## Candidates for a target band gap among crystals of three elements

The task is to find which of 16 crystals of three elements has a band gap of 1.489 eV, within 0.200 eV. Single-candidate runs with MS2 in GPAW 26.7.0 are used. The crystal structures were relaxed beforehand with PBEsol. The following table gives the mean atomic mass, known beforehand, for every candidate.

<table>
<tr><th>candidate</th><th>structure</th><th>mean atomic mass (u)</th></tr>
<tr><td>Si2GeSn</td><td>R3m</td><td>62</td></tr>
<tr><td>CoNiCu2</td><td>Pmmm</td><td>61</td></tr>
<tr><td>PbTiO3</td><td>cubic perovskite</td><td>61</td></tr>
<tr><td>AlInO3</td><td>R3</td><td>38</td></tr>
<tr><td>TlPbBr3</td><td>cubic perovskite</td><td>130</td></tr>
<tr><td>HgZnTe2</td><td>P3m1</td><td>130</td></tr>
<tr><td>NaLi2H3</td><td>P-3m1</td><td>7</td></tr>
<tr><td>CdCO3</td><td>R-3c</td><td>34</td></tr>
<tr><td>NiCu2Ir</td><td>P4mm</td><td>95</td></tr>
<tr><td>Pt4SiGe3</td><td>Pm</td><td>128</td></tr>
<tr><td>SrAs2O6</td><td>P-31m</td><td>37</td></tr>
<tr><td>K2SnCl6</td><td>Fm-3m</td><td>46</td></tr>
<tr><td>SiGe5N8</td><td>R-3m</td><td>36</td></tr>
<tr><td>Ga3AsP2</td><td>P3m1</td><td>58</td></tr>
<tr><td>NaIF2</td><td>R-3m</td><td>47</td></tr>
<tr><td>RbAuBr4</td><td>P2_1/c</td><td>100</td></tr>
</table>

For crystals of three elements, earlier results indicate that the band gap is mostly smaller when the mean atomic mass is higher. This is used to select candidates.

The search begins with AlInO3, for which the calculated band gap is 2.903 eV. The result is too high. Si2GeSn, with a higher mean atomic mass of 62 u, follows and gives 0.470 eV. A straight line through the last two results puts the target at a mean atomic mass of about 52 u. Of the remaining candidates, NaIF2 comes nearest (47 u). It gives 3.014 eV. A straight line through the previous two results gives a mean atomic mass of about 56 u for the target. Next is Ga3AsP2 (58 u), the nearest remaining, with 1.622 eV. This is within the tolerance of the target, so this crystal is the one sought.